## Biaxial strain in the (0001) plane as a control on the mean nearest-neighbour distance of TaNbCo4 (P-6m2)

The target is a mean nearest-neighbour distance of 2.482 Å for TaNbCo4 (P-6m2), within 0.002 Å. We calculate with PET-OMat-S in UPET to locate the biaxial strain in the (0001) plane that gives it. Runs are available at -1, 0, +1 and +2 % and at no other setting.

The first run, at 0 %, gives 2.497 Å.
It is known that stretching a crystal usually moves its atoms apart. As the present result is too high, the search continues with −1 % and finds 2.481 Å.
This is within the tolerance, so the search ends.
An interpolation between the runs places exactly 2.482 Å at about −0.94 %.